This section seeks the biaxial strain in the (001) plane for which WMo3O12 (Pm) attains a strain normal to the plane of −2.0 %, allowing a deviation of 0.4 %. The strain normal to the plane is calculated with r2SCAN+rVV10 using the unnamed code. Runs were possible at -2.4, -1.2, +1.2 and +2.4 % only, and the discussion below is confined to these settings.

A first run is made at +2.4 %, yielding −3.2 %. At −1.2 %, the calculation gives 1.8 %. This setting was selected because the preceding value was too low and because a crystal that is stretched in a plane usually gets thinner across it. From the last two runs, a linear estimate gives about +1.5 %. Of the available settings, +1.2 % lies closest, and it yields −1.7 %. As this value is within the tolerance of the target, the search is concluded, having required three runs in total.

The entries below correspond to the runs just described and are given in the order of execution.

| strain (%) | normal strain (%) |
|---|---|
| 2.4 | −3.2 |
| −1.2 | 1.8 |
| 1.2 | −1.7 |